We look among 12 crystals of space group R-3m for one with a maximum zone-centre phonon frequency without LO shift of 577 cm⁻¹, within 20 cm⁻¹. The maximum zone-centre phonon frequency without LO shift is calculated for one candidate at a time, with PET-OMat-S in UPET.

Earlier calculations give the bulk modulus of each candidate:

```
candidate	bulk modulus (GPa)
Nb5CN4	275.33
InBiTe2	24.75
Co2Ni2Ag	162.87
NaAsSe2	39.58
NaInS2	46.60
GePbCl4	40.05
BaSnS2	45.23
Sn5Bi	33.56
Co2Ni2Pd	176.33
SiGe5N8	214.21
InAgO2	105.89
ScAl2InN4	202.93
```

For crystals of space group R-3m, bulk modulus and maximum zone-centre phonon frequency without LO shift mostly rise together in earlier results. A higher bulk modulus therefore suggests a higher maximum zone-centre phonon frequency without LO shift.

A first calculation, for SiGe5N8, gives 809 cm⁻¹. Since the value is too high, we try InAgO2. Its bulk modulus of 105.89 GPa is lower. The result is 564 cm⁻¹. This crystal matches the target of 577 cm⁻¹. No further candidates are needed.